### What biaxial strain in the (0001) plane gives ZnCdTe2 (P3m1) the volume per atom we are after

To find the biaxial strain in the (0001) plane at which ZnCdTe2 (P3m1) has a volume per atom of 32.44 Å³ (within 0.03 Å³), I did a series of CHGNet 0.3.0 runs with the chgnet package. We can run at -0.75, 0, +0.75 and +1.5 %, but not at anything in between or beyond those.

I started at 0 %, which gave 32.66 Å³.

Because stretching a crystal usually gives it more volume, a value that is too high tells you which side of the range to search. I therefore went to -0.75 % and got 32.46 Å³.

That falls within the tolerance, so no further runs were needed.